This entry looks for a volume per atom of 17.442 Å³, to within 0.300 Å³, among 11 crystals that contain vanadium, calculating one candidate at a time with PBE in VASP 6.6.1. Below, each candidate with its mean atomic mass, which is known beforehand.

| candidate | structure | mean atomic mass (u) |
|---|---|---|
| Dy2V5Rh3 | Ibam | 88.84 |
| VPd2Pb | Heusler | 117.75 |
| V6SiGe | Pm-3 | 50.80 |
| LiMgVO4 | Cmcm | 20.88 |
| Zr2TiVC4 | Pmmm | 41.16 |
| HfVCo2Si2 | Pmc2_1 | 67.24 |
| ZrVC2 | C2/m | 41.55 |
| Hf9V3WP | P6_3/mmc | 141.00 |
| V3Co3B | Fd-3m | 48.63 |
| V2Fe21B6 | Fm-3m | 46.19 |
| VPtSi | P-62m | 91.37 |

For crystals that contain vanadium, past results show a higher mean atomic mass usually together with a larger volume per atom. Candidates are picked accordingly. For Zr2TiVC4, the first candidate, the calculated volume per atom is 11.429 Å³. Below target, so the next pick is VPd2Pb, whose mean atomic mass, 117.75 u, is higher. Result: 17.567 Å³. That meets the target: VPd2Pb comes out at 17.567 Å³. Total: two runs.